This search seeks the pressure for which the mean nearest-neighbour distance of La3ScGe3 (P-6m2) equals 2.9175 Å within 0.0020 Å. All runs are LDA calculations in VASP. Only the settings 0, 1.5, 3 and 4.5 GPa are available for calculation.

A first calculation at 4.5 GPa gives 2.8752 Å. The search has so far given a value that is too low. We used the fact that pressure usually brings the atoms closer together to choose the next setting. That setting is 1.5 GPa. The result is 2.9007 Å. A straight line through the last two runs reaches the target at about -0.5 GPa. The nearest available setting is 0 GPa, which gives 2.9164 Å. At 0 GPa, the result of 2.9164 Å meets the target. This required three runs.